### Searching among crystals of two elements for a chosen volume per atom

This search runs through 10 crystals of two elements, one calculation at a time, until one has a volume per atom of 10.97 Å³, within 0.60 Å³. All calculations use GFN1-xTB in tblite 0.8.0.

Each candidate comes with a known mean atomic mass, as listed here.

| candidate | structure | mean atomic mass (u) |
|---|---|---|
| SiGe2 | fluorite | 58 |
| Ge7Pb | I-42m | 89 |
| Ge5C | P-62m | 63 |
| Si3Sn | Fmm2 | 51 |
| GaAs | rock salt | 72 |
| TiN | NiAs type | 31 |
| AlP | P4_2/mnm | 29 |
| BP | zinc blende | 21 |
| TiO | P-62m | 32 |
| Si3N4 | P6_3/m | 20 |

Among crystals of two elements, a higher mean atomic mass has mostly gone together with a larger volume per atom in earlier results, and the search makes use of this.

First in line is BP, with a result of 11.97 Å³. The result is above the target. Turning to a crystal with a lower mean atomic mass, we pick Si3N4 (20 u) and get 11.33 Å³. The target of 10.97 Å³ has now been reached closely enough, and this crystal ends the search after two runs.